# A search among crystals that contain oxygen for a specified mean nearest-neighbour distance

Among 11 crystals that contain oxygen, a crystal with a mean nearest-neighbour distance of 2.144 Å, within 0.010 Å, is sought. The candidates are calculated individually with PBE in VASP.

For all candidates, the mean atomic mass is available in advance, as follows.

| candidate | mean atomic mass (u) |
|---|---|
| AgBiO3 (R-3) | 72.97 |
| MgCd7O8 (P3m1) | 58.70 |
| LiScZn2O4 (P4/mmm) | 30.83 |
| Al5GaWO12 (P1) | 30.55 |
| MnNi6O8 (R-3m) | 35.67 |
| CuAgGeO3 (Pmm2) | 48.67 |
| Hf2N2O (Cc) | 80.20 |
| Mg4NbAlO8 (I-4) | 24.65 |
| HfTiPb2O6 (Pmm2) | 73.68 |
| ZnHgO2 (P3m1) | 74.49 |
| Sr2RuSnO6 (P4/mcc) | 49.10 |

Earlier results for crystals that contain oxygen show that those with a higher mean atomic mass mostly also have a larger mean nearest-neighbour distance. This relation guides the choice of the next candidate.

The search starts with MgCd7O8, and the result is 2.181 Å.

Since the value exceeds the target, the next candidate has a lower mean atomic mass. This is Sr2RuSnO6 (49.10 u), which yields 2.138 Å.

Since the value is sufficiently close to the target of 2.144 Å, this is the crystal that was being looked for. The search required two runs.